Searching among crystals with the half-Heusler structure that contain bismuth for a set value of Young's modulus

We look for a crystal among 9 crystals with the half-Heusler structure that contain bismuth whose Young's modulus is 155 GPa, to within 3 GPa. Each candidate is calculated in turn, using PET-OMAD-S in UPET 0.3.1. Earlier calculations provide one volume per atom per candidate. The table lists these values.

\begin{tabular}{lr}
\hline
candidate & volume per atom (Å³) \\
\hline
MgNiBi & 19.7 \\
YPdBi & 24.3 \\
ZrCoBi & 19.3 \\
MgCuBi & 21.2 \\
CaAuBi & 26.7 \\
YPtBi & 24.5 \\
NbFeBi & 18.1 \\
InNiBi & 21.3 \\
YNiBi & 21.8 \\
\hline
\end{tabular}

Among crystals with the half-Heusler structure that contain bismuth, a larger volume per atom mostly goes with a lower Young's modulus. The search uses this rule to choose the next candidate.

The first candidate is CaAuBi. Its Young's modulus comes out as 72 GPa. The value is below the target. The next candidate needs a smaller volume per atom. MgNiBi has 19.7 Å³ and gives 103 GPa. The target is higher than this result. A candidate with a smaller volume per atom is therefore chosen. NbFeBi, at 18.1 Å³, gives 156 GPa. This crystal meets the requirement. The search ends after three runs.